Finding a target lattice parameter a among crystals with the zinc-blende structure

Which of 9 crystals with the zinc-blende structure has a lattice parameter a of 5.6287 Å, within 0.0300 Å? We calculate the lattice parameter a with rev-vdW-DF2 in VASP 6.6.1, one candidate at a time. For every candidate, the mean atomic mass is known in advance:

```
candidate  mean atomic mass (u)
HgSe                     139.78
GaAs                      72.32
SmS                       91.21
GaF                       44.36
BeTe                      68.31
HgTe                     164.09
EuS                       92.01
HgS                      116.33
GaSb                      95.74
```

In crystals with the zinc-blende structure, a higher mean atomic mass usually comes with a larger lattice parameter a, according to earlier results. The search relies on this.

1. The first calculation treats GaAs and yields 5.7156 Å.
2. The value is too high. Next comes BeTe, with a lower mean atomic mass of 68.31 u, and it gives 5.6478 Å.

This is the crystal sought. The search takes two runs in all.